This search covered 12 films that contain tin and sought a work function of 4.304 eV, within 0.020 eV. Each candidate was calculated individually with PBEsol using Quantum ESPRESSO. The mean nearest-neighbour distance of each candidate, known from earlier calculations, is listed below.

| candidate | crystal structure | film | mean nearest-neighbour distance (Å) |
|---|---|---|---|
| CoCuSn2(10-10) | P-3m1 | 10.3 Å | 2.52 |
| CuAuSn2(010) | Imm2 | 5.2 Å | 2.64 |
| In3Sn2(001) | – | 11 Å, Sn at the surface | 3.26 |
| Ni3Sn(0001) | P6_3/mmc | 10.5 Å | 2.51 |
| PtSn4(001) | Ccce | 12.8 Å | 2.70 |
| Ag2Pt3Sn4(111) | – | 11 Å, Ag at the surface | 2.67 |
| Nb2CoCuSn2(11-20) | P3m1 | 6.5 Å | 2.56 |
| AuPdSn8(010) | C222 | 11.6 Å | 2.77 |
| Rh2IrSn(100) | I4/mmm | 4.0 Å | 2.56 |
| RhSn(001) | P2_13 | 10.3 Å | 2.64 |
| LaSn2(100) | Cmmm | 9.1 Å | 3.09 |
| AlAu2Sn(11-20) | P-6m2 | 8.2 Å | 2.64 |

For films that contain tin, earlier results indicated that the work function was mostly smaller when the mean nearest-neighbour distance was larger. The choice of candidates followed this trend.

The calculation for Rh2IrSn(100), the first candidate, yielded 4.603 eV.

To lower the result, we selected AuPdSn8(010), whose mean nearest-neighbour distance of 2.77 Å was larger, and obtained 4.094 eV.

A straight line through the last two results placed the target at a mean nearest-neighbour distance of about 2.68 Å. Of the remaining candidates, Ag2Pt3Sn4(111) came closest, with 2.67 Å, and gave 4.395 eV.

The last two results, joined by a straight line, pointed to a mean nearest-neighbour distance of about 2.70 Å. Among those left, PtSn4(001) was closest at 2.70 Å, and it gave 4.308 eV.

This crystal was therefore identified as the one sought, and the search ended after four runs.